The aim is to find, among 11 films with (100) faces that contain oxygen, one with an ionisation energy of 5.066 eV, within 0.200 eV. Candidates are calculated one by one with HSE06 in the unnamed code. Earlier calculations provide these mean nearest-neighbour distances for the candidates:

```
candidate      crystal structure    film  mean nearest-neighbour distance (Å)
HfO2(100)                 P2_1/c   5.0 Å                                 1.99
BiVO4(100)              I4_1/amd  11.0 Å                                 1.79
BaY2NiO5(100)               Immm   3.7 Å                                 2.17
ScHfTaO6(100)             P4_2nm   7.2 Å                                 1.95
LaZnPO(100)               P4/nmm   8.0 Å                                 2.33
ScZrTaO6(100)             P4_2nm   9.6 Å                                 1.95
Sr2TiO4(100)              I4/mmm   7.7 Å                                 2.07
Bi2SO2(100)                 Pnnm   5.7 Å                                 2.26
LaBiTeO2(100)               I4mm   6.1 Å                                 2.44
SrZnO2(100)                 Pnma   5.8 Å                                 2.00
Ba2ZrO4(100)              I4/mmm   4.2 Å                                 2.18
```

Among films with (100) faces that contain oxygen, earlier results link a larger mean nearest-neighbour distance to a lower ionisation energy in most cases. The search uses this. First calculated is SrZnO2(100): 6.020 eV. Above the target. Next is BaY2NiO5(100), whose mean nearest-neighbour distance is larger at 2.17 Å, giving 5.024 eV. The search ends here. This crystal meets the target of 5.066 eV.